Hunting for a particular mean nearest-neighbour distance among crystals of four elements

Calculations with MACE-MPA-0 in MACE, made one candidate at a time, are used to find which of 12 crystals of four elements reaches a mean nearest-neighbour distance of 1.7271 Å, within 0.0300 Å. The candidates and their known values of mean atomic mass are these:

```
candidate   structure  mean atomic mass (u)
ZnBeSi2As4      I-42m                    54
La2CuP2Se       P-6m2                    80
NaGaSi2O6        C2/c                    24
Zr3Co2WSi3       Amm2                    73
Sc3AlGaN5         R3m                    30
Zr2TiVSi4        Pmm2                    49
Fe6Co6NiPt       P4mm                    67
Li2TaNbSe6         R3                    76
Rb4ZnAsP          R3m                    73
FeCuRh4S8       F-43m                    56
In2Ag4SnSb       Pmm2                   113
CrCoCuPb        F-43m                    95
```

Previous results for crystals of four elements suggest a useful rule: where the mean atomic mass is higher, the mean nearest-neighbour distance is mostly larger too. The search makes use of this.

First up is Sc3AlGaN5: its mean nearest-neighbour distance comes out at 2.1675 Å. Since the value is above the target, a crystal with a lower mean atomic mass comes next. NaGaSi2O6, whose mean atomic mass is 24 u, yields 1.7410 Å. That settles it: this is the crystal that meets the target of 1.7271 Å.